Hf4CN (Cmmm): work function as a function of thickness of a film with (010) faces

For Hf4CN (Cmmm), the thickness of a film with (010) faces was sought at which the work function equalled 3.517 eV to within 0.007 eV. The work function was calculated with PBEsol using Quantum ESPRESSO 7.5. Only the settings 3.8, 7.5, 11.3 and 15.1 Å were accessible to the calculations.

The initial setting was 15.1 Å, for which 3.480 eV was obtained. Since the first run already lay at an end of the range and fell below the target, the remaining choices lay on a single side. The search moved to 11.3 Å, where the result was 3.495 eV. The change was in the right direction but insufficient, so the setting was moved on to 7.5 Å, which gave 3.513 eV. The target was reached at 7.5 Å, with a value of 3.513 eV. The search had taken three runs.